Which of these 10 crystals of space group I-4m2 that contain selenium has a Young's modulus of 42 GPa, within 1 GPa? We calculate the Young's modulus one candidate at a time, using SevenNet-l3i5 in SevenNet.

Formation energy for each candidate, known from earlier calculations:

```
candidate   formation energy (eV/atom)
CdHg2Te2Se                       -0.28
MgZn2Se3                         -0.89
BeHg2Te2Se                       -0.23
Cd2HgSe2S                        -0.49
Hg5Te4Se                         -0.18
MgCd2Se2S                        -0.83
MgHg2Te2Se                       -0.41
BeCd2Se2S                        -0.65
Zn5Te4Se                         -0.52
ZnCd2Se2S                        -0.66
```

Guide for the choice: among crystals of space group I-4m2 that contain selenium, a higher formation energy has mostly come with a lower Young's modulus in earlier results. First candidate: Zn5Te4Se. Its Young's modulus is 53 GPa. Too high. We choose BeHg2Te2Se, with a higher formation energy of -0.23 eV/atom. It gives 41 GPa. The target was 42 GPa. This crystal meets it, so the search stops.